# The biaxial strain in the (001) plane that gives Mo2SeS3 (P2_1/m) a chosen density

At which biaxial strain in the (001) plane does the density of Mo2SeS3 (P2_1/m) come to 5.385 g/cm³, within 0.020 g/cm³? Calculations with r2SCAN+D3(BJ) in VASP answer this. Only the settings -2.4, -1.2, 0, +1.2 and +2.4 % are available for this search.

Starting at −1.2 %, the calculation gives 5.582 g/cm³. So far the result is too high, and stretching a crystal usually lowers its density. The next run therefore uses 0 % and yields 5.475 g/cm³. By a linear estimate from the last two runs, the target lies at about +1.0 %. At the nearest setting, +1.2 %, the result is 5.372 g/cm³. This lies within the tolerance, so the search stops here.